Finding the pressure that gives InNi3CuAg (P-6m2) a chosen lattice parameter c

Sought: the pressure at which InNi3CuAg (P-6m2) has a lattice parameter c of 5.15 Å, within 0.01 Å. Calculations with PET-OMat-S in UPET 0.3.1. The available settings are limited to 0, 2.5, 5 and 10 GPa.

At 10 GPa the value is 5.06 Å. 2.5 GPa comes next, because the value is too low and pressure usually shortens the lattice parameters. It yields 5.14 Å. That matches 5.15 Å within tolerance, and the search stops here, after two runs.